Task: determine the share of La replaced by Y for which the band gap of La3AlO6 (Cmc2_1) equals 5.5 eV to within 0.1 eV, using mBJ calculations in VASP 6.6.1. The geometries used here come from relaxations with r2SCAN. Only 0, 66.7, 83.3 and 100 % may be used as settings for the runs.

Run 1 at 100 %: 6.0 eV. The first run, at the outermost setting, gave a value that is too high. With that, the search can only move in one direction. Next comes 66.7 %, with a result of 5.2 eV. A straight line through the two latest results meets the target near 79 %, so the next run is at 83.3 %: 5.5 eV. This falls within the tolerance, which ends the search.